Matching a wanted density within crystals of space group P3m1 that contain selenium

Among 10 crystals of space group P3m1 that contain selenium, we search for one whose density is 5.27 g/cm³ within 0.05 g/cm³. The candidates are calculated one by one with PBEsol, using the unnamed code.

For every candidate we already know the mean atomic mass, as listed below.

| candidate | mean atomic mass (u) |
|---|---|
| BeCdHgSe3 | 93 |
| ZnCd5Se3S3 | 80 |
| Hg4Te2SeS | 146 |
| Ca3SiSe | 45 |
| Cd4Te2SeS | 102 |
| Cd4TeSe2S | 96 |
| Zn4Te2SeS | 78 |
| MgZn3Te2Se2 | 79 |
| ZnCd3Se4 | 90 |
| MgCd5Se6 | 88 |

To choose among the candidates, we relied on a trend seen in earlier results for crystals of space group P3m1 that contain selenium: a higher mean atomic mass mostly comes with a higher density.

Our first candidate, Cd4TeSe2S, gives a density of 5.56 g/cm³. The result is above the target. We therefore pick ZnCd3Se4, whose mean atomic mass is lower at 90 u, and obtain 5.60 g/cm³. Against expectation, ZnCd3Se4 took us further from the target. The mean atomic mass is clearly not the only factor, so we keep searching. To bring the value down, we take ZnCd5Se3S3, which has a lower mean atomic mass (80 u). This gives 5.24 g/cm³. This is the crystal we were looking for, so the search ends here.